The pressure that gives Sb4Te3Se3 (C2/m) a chosen mean nearest-neighbour distance

This entry finds the pressure at which the mean nearest-neighbour distance of Sb4Te3Se3 (C2/m) reaches 2.8808 Å, within 0.0020 Å. Calculations with PBE+D3(BJ) in VASP 6.6.1 supply each value. Runs are possible at 0, 1.5, 3 and 6 GPa only.

At 3 GPa, the first calculation gives 2.8575 Å. The current value is too low. It is known that pressure usually brings the atoms closer together. This points the search to 1.5 GPa, and the run there gives 2.8687 Å.

A straight line through the last two runs reaches the target at about -0.1 GPa. The nearest available setting is 0 GPa, and it gives 2.8803 Å. The value falls within the tolerance of the target, which ends the search.